### Finding the pressure that gives SrGeO3 (cubic perovskite) a target lattice parameter a

Goal: a lattice parameter a of 3.771 Å for SrGeO3 (cubic perovskite), within 0.005 Å, by varying the pressure. All runs use optB86b-vdW in VASP 6.6.1. Each run must use one of the following settings: 0, 5, 10 and 15 GPa.

At 15 GPa, the first calculation gives 3.756 Å.

With the value too low, the search moves toward 10 GPa because pressure usually shortens the lattice parameters. That run gives 3.782 Å. Between 10 GPa and 15 GPa, two neighbouring settings, the result passes 3.771 Å without either run falling within the tolerance. The best available setting is 10 GPa, with 3.782 Å, and a linear estimate puts the target at about 12.1 GPa.